Finding the biaxial strain in its plane that gives GaIn3Te4 (single layer) the wanted mean nearest-neighbour distance

We want to find the biaxial strain in its plane at which GaIn3Te4 (single layer) has a mean nearest-neighbour distance of 2.766 Å, give or take 0.002 Å. To find it, we run PET-OMat-S in UPET 0.3.1. We can only run the calculation at a fixed set of settings, namely 0, +1.5, +3 and +4.5 %.

Starting at +4.5 %, the result is 2.802 Å.

The value so far is too high. We know that stretching a crystal usually moves its atoms apart, so the next setting should lie on the side that corrects this. That points to +3 %, which gives 2.790 Å.

A straight line through the last two results hits the target at roughly 0.0 %. The nearest setting to that is 0 %, which gives 2.766 Å.

That's close enough to 2.766 Å: 0 % gives 2.766 Å, and we needed three runs.

The runs from the steps above are collected in the table below, in order.

| strain (%) | mean nearest-neighbour distance (Å) |
|---|---|
| 4.5 | 2.802 |
| 3 | 2.790 |
| 0 | 2.766 |